Out of 12 crystals that contain magnesium, which one has a minimum direct gap of 2.7 eV, within 0.2 eV? We calculate minimum direct gap one candidate at a time with PBE in GPAW 26.7.0. The structures themselves were relaxed beforehand with PBEsol.

We already have the mean atomic mass for every candidate, listed below.

| candidate | mean atomic mass (u) |
|---|---|
| MgAl2S4 (spinel) | 29.50 |
| MgZr2O5 (Cmcm) | 35.84 |
| MgTiIn2N4 (P-6m2) | 44.73 |
| MgSiN2 (Pna2_1) | 20.10 |
| Mg4Si2GeSnN8 (P1) | 28.55 |
| MgAl4CdO8 (F-43m) | 26.62 |
| MgZn2O3 (Imm2) | 33.84 |
| MgZn2CdS4 (Pm) | 49.46 |
| MgZn3Te4 (I-42m) | 91.36 |
| MgZnPb3Te5 (Cm) | 134.93 |
| MgZnSn2O6 (Cm) | 42.31 |
| MgZnCd2F8 (Immm) | 38.87 |

For crystals that contain magnesium, a higher mean atomic mass has mostly gone with a smaller minimum direct gap in earlier results, so that's a useful guide here. We start with MgTiIn2N4, and its minimum direct gap comes out at 0.6 eV. Too low. Next is MgSiN2, whose mean atomic mass is lower at 20.10 u, and it gives 4.5 eV. The linear estimate from the last two results says mean atomic mass should be about 31.47 u. We take MgAl2S4, with 29.50 u, the closest left, and get 2.6 eV. That matches the target of 2.7 eV within the tolerance, so this crystal is the one we wanted.